Using rev-vdW-DF2 in CP2K 2026.2, we search for the biaxial strain in the (001) plane at which the volume per atom of Ru2BrCl5 (Amm2) equals 22.492 Å³, give or take 0.100 Å³. Since calculations could be done at -3, -1.5, 0, +1.5 and +3 % only, the question must be answered among these values.

At 0 %, the starting point, the result is 22.922 Å³. With the value too high, the relevant fact is that stretching a crystal usually gives it more volume. Accordingly the next run uses −1.5 %, giving 22.459 Å³. That is close enough to 22.492 Å³, and the search stops after two runs.